At which strain along [001] under uniaxial stress does the band gap of NbS2Cl2 (C2/m) reach 2.34 eV, within 0.01 eV? This is determined here through G0W0@PBEsol calculations in VASP. All calculations start from geometries previously relaxed with PBE+D3(BJ). Only the settings -3.6, -2.4, -1.2 and 0 % are accessible to the calculations.

Starting at -1.2 %, the value obtained is 2.43 eV. A second run is needed to find the direction, the first value being too high. It is made at -3.6 % and gives 2.28 eV. A straight line through the last two runs reaches the target at about -2.6 %. The nearest available setting, -2.4 %, gives 2.34 eV. This lies within the tolerance, and the search ends here.